Which of 12 barium-doped crystals has a substitution energy of 4.156 eV, give or take 0.200 eV? To answer this, we calculate the substitution energy of one candidate after another, using PBE in VASP 6.6.1.

Earlier calculations already give the distance to the site's neighbours for each candidate, as listed in the following table.

```
candidate	crystal structure	defect	mean distance to neighbours (Å)
LaRu2P2	I4/mmm	Ba-doped, cell of 25 atoms	3.386
Rb	bcc	Ba-doped, cell of 32 atoms	4.868
ZrFe2PbO6	R3	Ba-doped, cell of 40 atoms	2.679
Y6ScInN8	C2/m	Ba-doped, cell of 32 atoms	2.623
La4Y2O9	P3m1	Ba-doped, cell of 45 atoms	2.547
Rb4Au7Sn2	R-3m	Ba-doped, cell of 26 atoms	3.906
LaYScAlO6	R3	Ba-doped, cell of 40 atoms	2.540
Sr2TiRuO6	P4/mmm	Ba-doped, cell of 40 atoms	2.835
CsHF2	I4/mcm	Ba-doped, cell of 32 atoms	2.751
LaNdH6	R-3m	Ba-doped, cell of 32 atoms	2.559
Y2TaNbO8	C2	Ba-doped, cell of 24 atoms	2.656
SrAl2Si2	P-3m1	Ba-doped, cell of 30 atoms	3.251
```

Since earlier results for barium-doped crystals show that those with a larger distance to the site's neighbours mostly have a lower substitution energy, we let the distance to the site's neighbours guide our choice.

As a first candidate we take Ba-doped LaNdH6, which gives 1.858 eV. The result lies below the target. Following the rule of thumb, we pick a crystal whose distance to the site's neighbours is smaller, namely Ba-doped LaYScAlO6 (2.540 Å), and obtain 4.093 eV. The search among the crystals is complete, since this one meets the target of 4.156 eV.